The search determines the biaxial strain in the (11-20) plane at which the in-plane stress of CeTeO (P3m1) reaches -0.330 GPa to within 0.070 GPa, using PET-OMat-S calculations in UPET. Values exist only at -1.6, -0.8, +0.8 and +1.6 %, with no intermediate settings.

Initially, at +0.8 %, the value is 0.339 GPa. The value so far is too high. Since more stretching needs more tensile stress, the next run uses -1.6 %, which gives -0.707 GPa. By a straight line through the two latest runs, the target lies at about -0.73 %, so -0.8 % is next, giving -0.353 GPa. As this lies within the tolerance, no further runs are needed. The search took three runs.